The task is to find the strain along [010] under uniaxial stress at which Pd2Pt4Ge3 (Amm2) has a density of 14.482 g/cm³. A deviation of 0.004 g/cm³ is allowed. Each run is a calculation with r2SCAN, done in VASP. Only the following settings can be computed: -1, 0, +1 and +2 %.

The first setting is 0 %. The value there is 14.544 g/cm³. We have a value that is too high. It is known that stretching a crystal usually lowers its density. This points to +2 % as the next setting. That run gives 14.484 g/cm³. This meets the target of 14.482 g/cm³ within the tolerance. The search took two runs.